### Tuning the electron affinity of MgCd2HgSe4 (Cm) through the thickness of a film with (010) faces

This search targets an electron affinity of 4.450 eV (within 0.030 eV) for MgCd2HgSe4 (Cm) by varying the thickness of a film with (010) faces. All runs use PBEsol in VASP. Only the settings 4.3, 6.4, 8.6 and 10.7 Å could be computed, so the answer has to be chosen from among them.

The initial run at 6.4 Å gives a value of 4.152 eV. This is too low, and a single run does not show which direction to take, so I run a second calculation at 10.7 Å. It gives 4.465 eV. The result agrees with 4.450 eV within the tolerance, which concluded the search. In total I made two runs.